At which pressure does CrRuCN (P6_3mc) reach a lattice parameter c of 10.72 Å, within 0.01 Å? We settle this with r2SCAN calculations done in VASP 6.6.1. Only the settings 0, 2.5, 5 and 7.5 GPa are available for runs.

At 0 GPa, the starting point, the result is 10.81 Å.
Our current value was too high. Physics helps here: pressure usually shortens the lattice parameters. That fixes the side of the next setting, 5 GPa, and the run there gave 10.75 Å.
The last two runs define a straight line that crosses the target at about 7.5 GPa. At 7.5 GPa, the closest setting we can use, the result is 10.72 Å.
The target is met at 7.5 GPa with 10.72 Å. In total the search needed three runs.